Calculations with PBEsol in VASP 6.6.1 are used to find out at which strain along [100] under uniaxial stress the maximum atomic spin moment of NbMnNiIr (Pmm2) equals 2.694 μB, to within 0.008 μB. Only the settings -1, -0.5, 0, +0.5 and +1 % can be computed.

At 0 %, the first calculation gives 2.660 μB. That is lower than needed. To find out which way to go, a second run is made at -0.5 %, with the result 2.620 μB.

A linear estimate from the last two results places the target near +0.42 %. The next run is therefore at +0.5 %, the closest setting available, and it gives 2.697 μB. This value matches 2.694 μB within the tolerance, which ends the search.